The aim is to find the biaxial strain in the (10-10) plane at which the mean nearest-neighbour distance of YCuTe2 (P3m1) reaches 2.7103 Å, to within 0.0020 Å. This is answered with PET-MAD-S 1.6+D3(BJ) calculations in UPET 0.3.1. Only the settings -1.2, 0, +1.2 and +2.4 % are available for these runs.

The first run, at +1.2 %, gives 2.7008 Å.

It is known that stretching a crystal usually moves its atoms apart. With the present value too low, the search therefore moves to +2.4 %, which returns 2.7098 Å. The target is reached to within tolerance, and the search ends.